Here's a search for the biaxial strain in the (0001) plane at which Al2O3 (R-3c) has a mean nearest-neighbour distance of 1.8549 Å (tolerance 0.0020 Å). All runs are PBE+D3, done in CP2K 2026.2. Runs are limited to -2, -1, 0, +1 and +2 %, and no other settings are available.

The first run, at 0 %, gives 1.8661 Å. As the value is too high and stretching a crystal usually moves its atoms apart, the search shifts to −2 %. That run gave 1.8438 Å.

Going by a straight line through the previous two points, the target should be near −1.0 %. At −1 %, the nearest setting on offer, the result is 1.8548 Å. That's within the tolerance, so the search is done.